## Finding the biaxial strain in the (001) plane that gives Fe4CoPt3 (I4/mmm) a target density

Here we search for the biaxial strain in the (001) plane that brings the density of Fe4CoPt3 (I4/mmm) to 13.332 g/cm³ within 0.020 g/cm³, using PBE in VASP. Keep in mind that runs are possible only at -1.2, 0, +1.2 and +2.4 %.

The starting run at 0 % comes out at 13.465 g/cm³.

At this point the value is too high. Recall that stretching a crystal usually lowers its density. Following this, we move to +1.2 %, which gives 13.335 g/cm³.

That is within the tolerance, and the search ends here.